We look for a mean nearest-neighbour distance of 2.51 Å, within 0.01 Å, among 12 crystals that contain selenium. Each candidate is calculated in turn with Stillinger-Weber in LAMMPS.

Below, the candidates are listed with their known mean atomic masses.

| candidate | structure | mean atomic mass (u) |
|---|---|---|
| Zn2SeS | Pm | 60 |
| Zn4TeSe3 | R3m | 78 |
| Zn2Cd2TeSeS2 | Fmm2 | 78 |
| Zn2SeS | F-43m | 60 |
| Hg3TeSe2 | P3m1 | 148 |
| Zn3Cd2HgSe6 | P3m1 | 91 |
| Cd4TeSe2S | P1 | 96 |
| Zn2Hg6Te6SeS | R3m | 138 |
| Zn2SeS | I-42d | 60 |
| Zn6Cd2SeS7 | Cm | 58 |
| Zn3SeS2 | R3 | 57 |
| Hg5Te3Se2 | I-4m2 | 154 |

To choose among the candidates, we use what earlier results show for crystals that contain selenium: a higher mean atomic mass mostly comes with a larger mean nearest-neighbour distance.

Candidate 1 is Zn6Cd2SeS7. The calculation gives 2.37 Å. That is below the target, so the next candidate has a higher mean atomic mass: Cd4TeSe2S, at 96 u. It gives 2.60 Å. Above the target. Next is Zn2SeS (Pm), with a mean atomic mass of 60 u, which is lower. The calculation gives 2.38 Å. Too low, so a higher mean atomic mass is wanted next. Zn4TeSe3, with 78 u, gives 2.48 Å. The result is too low. We move to a crystal with a higher mean atomic mass, Zn3Cd2HgSe6 (91 u), which gives 2.51 Å. So this crystal meets the target 2.51 Å, and no further candidates need to be checked.